The aim is to find, among 11 films that contain tellurium, a crystal whose ionisation energy equals 5.26 eV to within 0.02 eV. Candidates are evaluated successively by PBEsol calculations with the unnamed code. Previously calculated values of the mean nearest-neighbour distance are available for all candidates and are reported in the table that follows.

| candidate | crystal structure | film | mean nearest-neighbour distance (Å) |
|---|---|---|---|
| Ag2Te(010) | P2_1/c | 6.6 Å | 2.7127 |
| ZnCd2Hg3Te3S3(010) | Cm | 13.0 Å | 2.5036 |
| GaBiTeO6(11-20) | P312 | 5.2 Å | 1.9011 |
| Hg5Te2Se2S(11-20) | R3m | 4.4 Å | 2.5971 |
| Hg5Te3S2(110) | – | 12 Å, S at the surface | 2.6561 |
| ZnHg4Te4Se(11-20) | R3m | 6.7 Å | 2.6719 |
| GaHgSbTe(11-20) | R3m | 8.9 Å | 2.6581 |
| Pb3Te2S(100) | I4/mmm | 8.9 Å | 2.9250 |
| Ga10Hg5Te4Se6(010) | – | 9 Å, Te at the surface | 2.5890 |
| PbTe(001) | rock salt | 19.3 Å | 3.0948 |
| GeSnTeSe(11-20) | R3m | 8.4 Å | 2.6786 |

The choice of the next candidate is informed by earlier results for films that contain tellurium, in which the ionisation energy tends to be lower where the mean nearest-neighbour distance is larger. The search starts with GaHgSbTe(11-20), which gives 4.81 eV. With the result too low, ZnCd2Hg3Te3S3(010) is selected for its smaller mean nearest-neighbour distance (2.5036 Å). Its calculated value is 5.27 eV. This crystal is therefore the one sought, and the search ends after two runs.